Which of these 12 crystals that contain selenium has an effective hole mass of 0.93 mₑ, within 0.03 mₑ? I calculated the effective hole mass with PBEsol in GPAW, one candidate at a time.

The table below gives the minimum direct gap of each candidate, taken from earlier calculations.

| candidate | minimum direct gap (eV) |
|---|---|
| Zn2CdSeS2 (P3m1) | 0.64 |
| NaLiAs2Se4 (Cm) | 0.57 |
| Hf2SeN2 (Immm) | 1.85 |
| MgZnSeS (Pmm2) | 1.96 |
| Mg2Zn2TeSe3 (Pm) | 1.38 |
| Zn4Te3Se (P-4m2) | 1.09 |
| AlGaCu2Te2Se2 (C2) | 0.42 |
| CsLiSe (P4/nmm) | 2.41 |
| Cd3TeSeS (Cm) | 0.42 |
| Zn5CdSe3S3 (Cm) | 1.36 |
| ScCu3Se3 (R-3) | 0.82 |
| PbSe2O5 (P2_1/c) | 3.02 |

Earlier results for crystals that contain selenium show that those with a larger minimum direct gap mostly have a larger effective hole mass. I used this to guide the choice. The first candidate is Mg2Zn2TeSe3, and its effective hole mass comes out as 0.29 mₑ. Since the result is below the target, I picked PbSe2O5, with a larger minimum direct gap of 3.02 eV. Its result is 1.46 mₑ. Linear estimate: minimum direct gap of about 2.28 eV. Nearest candidate left: CsLiSe (2.41 eV), result 0.92 mₑ. This crystal is the match, and the search is finished after three runs.